Our goal was a density of 6.247 g/cm³, within 0.010 g/cm³, for ScAl2BiO6 (R3). The question was which biaxial strain in the (0001) plane gave this, and we found out by calculation with PBE in VASP 6.6.1. We could only run calculations at 0, +1, +2 and +3 %, so we limited the search to these settings.

Our first run was at +2 %. It gave 6.077 g/cm³. We were too low at this stage. Since stretching a crystal usually lowers its density, we moved to 0 %, on the side that should correct this. That run gave 6.251 g/cm³. That result fell within the tolerance of the target, and we ended the search after two runs. For reference, interpolation between the runs suggested that exactly 6.247 g/cm³ lay at about +0.05 %.